### Finding the share of N replaced by Se that gives MgSiN2 (Pna2_1) a chosen gap between filled and empty levels

The target is a gap between filled and empty levels of 2.33 eV for MgSiN2 (Pna2_1), within 0.08 eV, and the variable to adjust is the share of N replaced by Se. Each run was a calculation with HISS in the unnamed plane-wave code. The crystal structures had already been relaxed with HSE06 before these calculations were done. Because the available runs cover just 0, 3.12, 6.25 and 12.5 %, the question can only be answered to the resolution of these settings.

The search began with a run at 3.12 %, giving 2.54 eV. This is too high, and one run does not show which way to go, so a second run was made at 12.5 %. It gives 1.80 eV. A linear estimate from the last two runs puts the target at roughly 5.8 %, so the next run was at 6.25 %, the closest setting available. It gives 2.15 eV. The search found no setting within the tolerance. The results for 3.12 % and 6.25 %, which are neighbours, lie on either side of the target of 2.33 eV. Of these, 6.25 % is closer, with 2.15 eV. By linear interpolation, the target would be reached at about 4.8 %.